## Finding a crystal with the right Young's modulus among crystals that contain fluorine

Let's find a crystal among 14 crystals that contain fluorine whose Young's modulus is 97 GPa, within 5 GPa. We run SIESTA 5.4.2 with PBE on one candidate at a time.

The table below lists the volume per atom for each candidate, taken from earlier calculations.

```
candidate	structure	volume per atom (Å³)
ScAgF4	R-3m	13.50
Rb2MnF6	Fm-3m	17.72
CsMnF3	cubic perovskite	16.41
KF	rock salt	19.81
LaOF	half-Heusler	16.02
NaF	rock salt	13.15
HfNF	half-Heusler	11.63
Na4H3F	Pm-3m	13.82
LaOF	P4/nmm	16.38
CsF	rock salt	27.89
NaZn2TlF6	Pmm2	14.21
MgFeF4	Cmmm	12.15
GaF3	R-3c	12.12
NaAsF6	Fm-3m	17.20
```

For crystals that contain fluorine, earlier results suggest that a larger volume per atom mostly goes with a lower Young's modulus. That tells us which candidate to try.

Starting with Na4H3F, the Young's modulus is 52 GPa.

This is below the target. The next crystal is HfNF, whose volume per atom of 11.63 Å³ is smaller. It gives 248 GPa.

A straight line through the last two results puts the target at a volume per atom of about 13.32 Å³. Of the crystals left, NaF comes closest with 13.15 Å³, and it gives 70 GPa.

As the result falls short of the target, GaF3, with a smaller volume per atom of 12.12 Å³, is calculated next and gives 98 GPa.

So this crystal is the one we wanted, and we are done.